### How the density of ZnGeB4 (Pmmm) responds to pressure

At which pressure does ZnGeB4 (Pmmm) have a density of 5.51 g/cm³, to within 0.02 g/cm³? We address this with r2SCAN calculations in VASP. Only the settings 0, 3, 6 and 9 GPa were available for the runs.

We begin at 0 GPa. The result is 5.19 g/cm³. The result so far is too low. It is known that pressure raises the density. The next run therefore uses 6 GPa. It gives 5.41 g/cm³. Fitting a straight line to the last two runs points to about 8.7 GPa. We take 9 GPa as the nearest option. The result is 5.51 g/cm³. The tolerance is met, and the search stops after three runs.

All runs are collected in the following table. They appear in the order in which they were carried out.

| pressure (GPa) | density (g/cm³) |
|---|---|
| 0 | 5.19 |
| 6 | 5.41 |
| 9 | 5.51 |